This search looks for the biaxial strain in the (100) plane that brings the density of states near the Fermi level of HfSnTeSe3 (Cm) to 0.347 states/eV per atom (tolerance 0.007 states/eV per atom). Calculations use LDA in PySCF. The structures used here were relaxed with PBE+D3(BJ) first. The available settings are limited to 0, +1, +2 and +3 %, and the answer must be sought among these.

The first run, at 0 %, gives 0.306 states/eV per atom. First run was at the edge of the available settings, and the value fell short. That leaves only settings on one side to try. Running +2 % next: 0.395 states/eV per atom. The linear estimate says about +0.9 %. We ran the nearest available setting, +1 %, and got 0.348 states/eV per atom. That is within the tolerance, so the search stops here after three runs.

For the record, every run described so far is listed below in the order it was done.

```
strain (%),DOS within 0.2 eV of the Fermi level (states/eV per atom)
0,0.306
2,0.395
1,0.348
```